### Searching among crystals of space group P3m1 for a chosen Debye temperature

Suppose we need a crystal with a Debye temperature of 176.2 K, within 8.0 K, and we have 13 crystals of space group P3m1 to choose from. The Debye temperature is calculated with PBEsol in GPAW 26.7.0, one candidate at a time. The volume per atom of each candidate is already known from earlier calculations, and the table below lists it.

| candidate | volume per atom (Å³) |
|---|---|
| SrGaGeH | 18.756 |
| Ge2SnSe2S | 22.412 |
| MgHg2S3 | 24.549 |
| AlInBiP | 28.344 |
| Sn2PbTe2Se | 29.997 |
| Zn2Cd2Te3Se | 29.336 |
| ZrWN | 13.677 |
| InAlSb2 | 31.549 |
| HfMo2SiC4 | 12.737 |
| AlInAsP | 24.020 |
| CdSnPbTe3 | 30.221 |
| Ga5InAs6 | 23.841 |
| MgHg2Te2S | 30.752 |

A helpful pattern comes from earlier results for crystals of space group P3m1: when the volume per atom is larger, the Debye temperature is mostly lower. We use this to decide where to look.

The first candidate is MgHg2Te2S, and the calculation gives a Debye temperature of 152.5 K.

This is too low, so we next try a crystal with a smaller volume per atom: Zn2Cd2Te3Se, whose volume per atom is 29.336 Å³. It gives 186.6 K.

From a linear estimate based on the last two results, the target lies at a volume per atom of about 29.768 Å³. Among those left, Sn2PbTe2Se is nearest (29.997 Å³) and gives 218.6 K.

With Sn2PbTe2Se, the value went the wrong way, so the volume per atom cannot be the only thing that counts. The search goes on. To bring the value down toward the target, we pick a crystal with a larger volume per atom, namely CdSnPbTe3 with 30.221 Å³. It yields 174.4 K.

That is close enough to 176.2 K, which makes this crystal the one we wanted. We needed four runs to find it.